## Target uniaxial stress for Ga7Te10 (R32): search over strain along [1-100] under uniaxial stress

This search targets a uniaxial stress of 0.4 GPa, within 0.1 GPa, for Ga7Te10 (R32), varying the strain along [1-100] under uniaxial stress. All runs use MACE-MPA-0 in MACE. Runs can be performed at -2.4, -1.2, +1.2 and +2.4 %, and at no other setting.

At +2.4 %, the first run yields 0.7 GPa. It is known that more stretching needs more tensile stress. As the value was too high, the search moved to −1.2 %, and the result was −0.4 GPa. The linear estimate from the last two runs is about +1.4 %. The run is made at +1.2 %, the nearest available setting, and gives 0.4 GPa. This lies within the tolerance of the target value, and the search ends here.